Finding the share of In replaced by Al that gives InP (zinc blende) the wanted Debye temperature

This search looks for the share of In replaced by Al that gives InP (zinc blende) a Debye temperature of 443 K, within 10 K. All runs use PBE in VASP 6.6.1. The available settings are 0, 25, 50, 75 and 100 %, and no others can be run.

At 100 %, the first calculation gives 544 K.

The first run already used the setting at one end of the range, and the result came out too high. That leaves only the settings on one side, so the next run uses 50 %, which gives 377 K.

Drawing a straight line through the last two results puts the target near 70 %. We run the closest setting, 75 %, and get 443 K.

This falls inside the tolerance, so the search is finished.